## Screening crystals of space group Imm2 for a target longitudinal speed of sound

We looked for a crystal with a longitudinal speed of sound of 4.3 km/s, give or take 0.1 km/s, among 9 crystals of space group Imm2. Candidates were calculated one by one with PET-MAD-S 1.6 in UPET. The table below lists the volume per atom of each candidate, as found in earlier calculations.

| candidate | volume per atom (Å³) |
|---|---|
| HfTi2CN2 | 10.55 |
| Na3LiAgBr2Cl3 | 22.50 |
| Ga2In3As5 | 26.10 |
| Ga2In3N5 | 13.78 |
| GaIn2P3 | 23.77 |
| Ge4Sn | 25.35 |
| Ga2In3P5 | 23.40 |
| Ga3AsN2 | 14.44 |
| ZrHf3NbC3N2 | 12.05 |

Among crystals of space group Imm2, a larger volume per atom has mostly gone with a lower longitudinal speed of sound in earlier results, and the search uses that as a guide.

We start with Ga2In3P5, which gives 5.1 km/s. Too high. We move to a larger volume per atom and try Ga2In3As5 (26.10 Å³), which gives 4.2 km/s. This is the crystal the search was after, found after two runs.